Finding the biaxial strain in the (001) plane that gives NbNO (P2_1/c) a chosen minimum direct gap

For NbNO (P2_1/c), we look for the biaxial strain in the (001) plane at which the minimum direct gap comes to 1.61 eV, within 0.01 eV. Each run is a calculation with PBE in CP2K 2026.2. Before these calculations, the structures had been relaxed with another method, PBEsol. Calculations are available only at the following settings: -1.5, 0, +1.5 and +3 %.

At 0 %, the first calculation gives 1.75 eV.

This is too high, and a single run does not show which way to go. So a second run is made at +3 %. It gives 1.62 eV. This is within the tolerance of the target, so the search ends here.